The question here is which biaxial strain in the (0001) plane gives Al3In2As5 (R3m) a mean nearest-neighbour distance of 2.485 Å, within 0.001 Å. It is answered by a series of LDA calculations in Quantum ESPRESSO 7.5. Calculations are available only at the settings 0, +1, +2 and +3 %.

The initial run is made at 0 % and gives 2.479 Å.
At this stage the value was too low. It is known that stretching a crystal usually moves its atoms apart. The search therefore turned to +1 %, and the result was 2.485 Å.
This is close enough to the target of 2.485 Å, and the search stops.